The goal is a volume per atom of 29.01 Å³ for Sn2Te3S (Cm), give or take 0.06 Å³. The question is what biaxial strain in the (010) plane gets there. We use rev-vdW-DF2 calculations in VASP 6.6.1 to find out. Runs were possible at a fixed set of settings only. These were -3, -1.5, 0, +1.5 and +3 %.

The search begins at 0 %, with a result of 29.35 Å³. The search tries -3 % next and gets 28.72 Å³. The reason for this choice is simple. The value was too high, and stretching a crystal usually gives it more volume.

A straight line through the last two runs hits the target at about -1.6 %. The nearest available setting is -1.5 %. It gives 28.99 Å³. That is within the tolerance, and the search ends.